To find which of 14 crystals that contain lithium came to a band gap of 2.36 eV, within 0.10 eV, candidates were calculated singly in GPAW with LDA. Structural relaxation had been done beforehand with PBEsol.

The candidates are listed below with their known mean atomic mass.

| candidate | structure | mean atomic mass (u) |
|---|---|---|
| Li2Ga2TeO3 | C2 | 41.1 |
| Li2NbBiO6 | R3 | 41.2 |
| LiTa2AgTe6 | C2/m | 124.2 |
| Li2AgN | P4/mmm | 33.9 |
| LiLaTi2O6 | Amm2 | 33.8 |
| Li2TaNbS6 | P4/m | 48.0 |
| LiSiBS4 | I-4 | 24.9 |
| Li2LuYF8 | I-4 | 35.8 |
| LiInO2 | R-3m | 38.4 |
| LiFeAgTe2 | C2/m | 85.2 |
| Li2PdH2 | I4/mmm | 24.5 |
| KLiBi2O6 | R32 | 56.0 |
| Li2ZrN2 | P-3m1 | 26.6 |
| LiAgSnN2 | P-4m2 | 52.3 |

In earlier results for crystals that contain lithium, those with a higher mean atomic mass tended to have a smaller band gap. Candidates were chosen with this in mind. The search began with Li2LuYF8, which gave 7.19 eV. A candidate with a higher mean atomic mass was needed because the result was too high. LiFeAgTe2, with 85.2 u, gave 0.00 eV. To raise the value, LiAgSnN2 was calculated next, its mean atomic mass being 52.3 u and thus lower. The result was 0.00 eV. The value lay below the target, so LiInO2, with a lower mean atomic mass (38.4 u), followed. It gave 2.31 eV. This crystal matched the target of 2.36 eV, and the search was ended after four runs.